Calculations with PET-OMAD-S in UPET 0.3.1 are used to find the strain along [1-100] under uniaxial stress at which the density of AlGa2BAs4 (P3m1) is 4.860 g/cm³, within 0.007 g/cm³. Calculations can be carried out only at -4.5, -3, -1.5 and 0 %.

The search begins at −3 %, where the value is 4.920 g/cm³. The current value is too high. It is known that stretching a crystal usually lowers its density. The search therefore moves to −1.5 %, which yields 4.883 g/cm³.

The straight line through the two most recent results meets the target at roughly −0.6 %. At 0 %, the nearest setting that can be used, the calculation gives 4.846 g/cm³. The search ends without a suitable setting. Although 4.860 g/cm³ lies between the results for the adjacent settings −1.5 % and 0 %, both fall outside the tolerance. The nearer result is that for 0 %, 4.846 g/cm³, and a straight line between the two reaches the target at about −0.6 %.